To find which of 13 films that contain gallium comes within 0.1 eV of an electron affinity of 4.2 eV, I ran PBEsol in the unnamed plane-wave code for one candidate at a time. Previous calculations provide the band gap for all candidates, as follows:

| candidate | crystal structure | film | band gap (eV) |
|---|---|---|---|
| Ga5As3P2(11-20) | R3m | 7.9 Å | 1.0 |
| ScGaN2(10-10) | R-3m | 3.6 Å | 1.0 |
| GaInS2(100) | Pmn2_1 | 7.5 Å | 1.4 |
| GaIn2As3(11-20) | P3m1 | 4.2 Å | 1.5 |
| Zn2GaNO2(100) | Cmc2_1 | 4.8 Å | 1.7 |
| AlGa4As3P2(100) | I-4m2 | 5.9 Å | 0.2 |
| GaInP2(11-20) | P3m1 | 8.0 Å | 1.6 |
| GaAlN2(100) | P-4m2 | 4.7 Å | 1.4 |
| GaInTe5(100) | I-4 | 11.9 Å | 1.0 |
| Al2GaInSbAs3(010) | Cm | 8.3 Å | 0.9 |
| AlGaIn2As3P(010) | Cm | 4.1 Å | 1.7 |
| AlGaPN(11-20) | R3m | 8.6 Å | 0.3 |
| Ga2InN3(110) | – | 10 Å, In at the surface | 0.2 |

Among films that contain gallium, a larger band gap has mostly gone with a smaller electron affinity in earlier results. That guided the choice here. The first candidate is ScGaN2(10-10), with an electron affinity of 3.5 eV. Since the value is too low, the next choice is AlGa4As3P2(100), whose band gap is smaller at 0.2 eV. The result is 5.0 eV. That is too high, so the next candidate has a larger band gap: Al2GaInSbAs3(010), at 0.9 eV. It gives 4.1 eV. This is the crystal I was looking for, so the search ends here.